**Selection by minimum direct gap among crystals of two elements**

PBE calculations in GPAW with local orbitals, one candidate at a time, seek a minimum direct gap of 3.4 eV (within 0.1 eV) among 11 crystals of two elements. Geometries come from a prior relaxation with PBEsol. Each candidate's mean atomic mass is known beforehand and listed below.

```
candidate,structure,mean atomic mass (u)
CdSe,wurtzite,95.69
NaBr,rock salt,51.45
Si9Sn,Imm2,37.15
Ta2O5,Pbam,63.13
ZnSe,zinc blende,72.18
SnF2,rutile,52.24
GeO2,P4_12_12,34.88
MgS,P6_3mc,28.18
Al2O3,R-3,20.39
CdTe,zinc blende,120.00
Ta2O5,Cmmm,63.13
```

The choice is guided by earlier results for crystals of two elements: where the mean atomic mass is higher, the minimum direct gap is mostly smaller.

CdTe comes first and gives 0.8 eV.

This is too low, so a crystal with a lower mean atomic mass comes next: ZnSe, with 72.18 u. It gives 1.4 eV.

Too low, hence a lower mean atomic mass. Si9Sn, at 37.15 u, gives 0.4 eV.

The result for Si9Sn goes the wrong way, showing that mean atomic mass is not all that counts. The search continues. Since the value is too low, the search moves to a lower mean atomic mass: Al2O3 (20.39 u), giving 5.9 eV.

A straight line through the last two points calls for a mean atomic mass of about 28.01 u. MgS, whose mean atomic mass is 28.18 u, comes nearest and gives 3.4 eV.

This crystal meets the target 3.4 eV within the tolerance and ends the search after five runs.